### Locating a target maximum zone-centre phonon frequency without LO shift within a set of crystals of three elements

We sought which of 8 crystals of three elements has a maximum zone-centre phonon frequency without LO shift of 1013.9 cm⁻¹, within 30.0 cm⁻¹, calculating the maximum zone-centre phonon frequency without LO shift one candidate at a time with r2SCAN in the unnamed code.

For every candidate, the mean atomic mass was available beforehand and is given below.

| candidate | structure | mean atomic mass (u) |
|---|---|---|
| CuAg2Sn | I-4m2 | 99 |
| K2Na3I5 | I4/mmm | 78 |
| TiAlPt2 | P4/mmm | 116 |
| MgCdS2 | I-42d | 50 |
| TaBO4 | I4_1/amd | 43 |
| CuInS2 | P3m1 | 61 |
| ZnGaAu | half-Heusler | 111 |
| GePN3 | Amm2 | 29 |

Earlier results for crystals of three elements show that those with a higher mean atomic mass mostly have a lower maximum zone-centre phonon frequency without LO shift. This guides the choice among the candidates. We began with CuAg2Sn, whose maximum zone-centre phonon frequency without LO shift comes out as 156.9 cm⁻¹. Being too low, this led us to a candidate with a lower mean atomic mass, namely GePN3 (29 u), for which the calculation gives 1117.5 cm⁻¹. On a linear estimate, the target should be met at a mean atomic mass near 37 u. TaBO4, with a mean atomic mass of 43 u, is the nearest of the remaining crystals and gives 1003.9 cm⁻¹. With this result, the search has found the crystal it was looking for, after three runs.